At which strain along [010] under uniaxial stress does the volume per atom of CoNiRu2Si8 (Cm) reach 13.598 Å³ within 0.008 Å³? Determined by calculations with PBEsol in VASP 6.6.1. Calculations can be run at -2, -1, 0, +1 and +2 % and at no other settings.

Starting at -1 %, the result is 13.462 Å³. The result is too low, and stretching a crystal usually gives it more volume. The search therefore continues with 0 %, giving 13.501 Å³.

By a straight line through the last two runs, the target lies at about +2.5 %. Run at +2 %, the nearest available: 13.593 Å³. The search is complete after three runs, as this result lies within tolerance.